At which strain along [001] under uniaxial stress does the transverse strain of SnPb2S3 (I4/mmm) come to -0.047 %, within 0.010 %? Calculations with PET-OMAD-S, run in UPET 0.3.1, are used to settle this. Runs are possible only at the following settings: -1.5, -0.75, +0.75 and +1.5 %.

The initial run is made at -0.75 % and returns 0.055 %.

It is known that a crystal that is stretched in one direction usually shrinks across it. With the value so far too high, the workflow continues on the side this indicates and calculates +0.75 %, which yields -0.053 %.

The value is close enough to the target, and the workflow ends the search at this point.